## Finding a crystal with a target volume per atom among crystals that contain cadmium

Out of 16 crystals that contain cadmium, which one has a volume per atom of 14.0 Å³, to within 0.8 Å³? I calculated the candidates one by one with PBE in GPAW.

Each candidate's mean atomic mass is known beforehand and shown below.

| candidate | mean atomic mass (u) |
|---|---|
| ZnCd3Se2S2 (P3m1) | 78.1 |
| Cd5Pb3Te8 (Cm) | 137.8 |
| Mg2CdO3 (P3m1) | 34.8 |
| CdZnS2 (F-43m) | 60.5 |
| Be2CdHgSe4 (P3m1) | 80.9 |
| CaCd (CsCl type) | 76.2 |
| CdZnS2 (P3m1) | 60.5 |
| Cd5HgSe3S3 (Pm) | 91.3 |
| CdHg3S4 (P-43m) | 105.3 |
| Mg6Zn3CdO10 (Pm) | 30.7 |
| ZnCd3S4 (P-43m) | 66.4 |
| BaSrCd4Sb4 (P2/m) | 116.2 |
| CaCdC2O6 (R-3) | 27.3 |
| RbKCd2Cl6 (P4/mmm) | 56.2 |
| MgZn2Cd3O6 (Cm) | 49.0 |
| MgCd2S3 (Imm2) | 57.6 |

To choose the next candidate, it helps that for crystals that contain cadmium a higher mean atomic mass has mostly gone with a larger volume per atom in earlier results.

I started with Mg6Zn3CdO10, whose volume per atom comes out as 10.2 Å³.

The value is below the target. A crystal with a higher mean atomic mass is needed, so I took MgZn2Cd3O6 (mean atomic mass of 49.0 u), and it gives 14.4 Å³.

With this result the crystal counts as a match for 14.0 Å³, and no further candidates need to be checked.